The question is which of 11 crystals that contain silicon has a formation energy of 0.1878 eV/atom, within 0.0300 eV/atom. The formation energy is calculated one candidate at a time with PBEsol in VASP. For each candidate, the volume per atom is already available from earlier calculations. These values are collected in the following table.

| candidate | structure | volume per atom (Å³) |
|---|---|---|
| Hf3Si5Ge4C4 | Pm | 14.669 |
| Hf2Nb3SiCN3 | Imm2 | 12.213 |
| Mn2MoSi | Heusler | 11.717 |
| Nb3Co3SiGe2 | P-6 | 13.569 |
| Si3Bi5 | Pm-3m | 27.105 |
| NiPd2PtSi4 | Pm | 13.968 |
| BaScSiH | P-6m2 | 21.826 |
| Si12GeSn | R3m | 21.092 |
| ZrSi4Ge5 | Imm2 | 22.707 |
| HfTa2Si6 | C222 | 14.749 |
| TaSi2 | Cmcm | 14.754 |

Among crystals that contain silicon, a larger volume per atom mostly goes with a higher formation energy. The search uses this rule to choose the next candidate. The first candidate is Mn2MoSi. Its formation energy comes out as -0.3640 eV/atom. Too low, so we move to a larger volume per atom. The candidate is Si12GeSn, at 21.092 Å³. The calculation yields 0.0519 eV/atom. The target is estimated at a volume per atom of about 24.155 Å³ by a straight line through the last two points, and ZrSi4Ge5, with 22.707 Å³, is the closest remaining choice. It gives 0.1688 eV/atom. This is the crystal that was looked for. No further candidates need to be checked.